**Screening crystals that contain hafnium for a chosen maximum zone-centre phonon frequency without LO shift**

Here 9 crystals that contain hafnium are screened for a maximum zone-centre phonon frequency without LO shift of 612.26 cm⁻¹, with a tolerance of 20.00 cm⁻¹, by calculating one candidate after the other with PET-OMat-S in UPET.

The candidates and their bulk moduli, as obtained in earlier calculations, are as follows:

| candidate | structure | bulk modulus (GPa) |
|---|---|---|
| HfCo2NiSi4 | Pm | 158.34 |
| HfVO4 | P2_1 | 198.49 |
| HfNbO4 | P-4m2 | 159.76 |
| Hf2Ti2CrC5 | R-3m | 231.13 |
| HfVN2 | P-3m1 | 233.30 |
| LiHf2 | I4/mmm | 42.14 |
| HfZnCu2S4 | I-4 | 74.43 |
| Hf2NbAlO8 | Cmm2 | 198.11 |
| Hf2Nb3C2N3 | C2/m | 260.18 |

Earlier results for crystals that contain hafnium show that those with a higher bulk modulus mostly have a higher maximum zone-centre phonon frequency without LO shift, which helps guide the choice of the next candidate.

1. Starting with LiHf2, the calculation gives 359.11 cm⁻¹.
2. Being too low, this calls for a candidate with a bulk modulus that is higher. HfNbO4, at 159.76 GPa, gives 625.54 cm⁻¹.

The result for HfNbO4 is 625.54 cm⁻¹, close enough to 612.26 cm⁻¹, so the search stops there after two runs.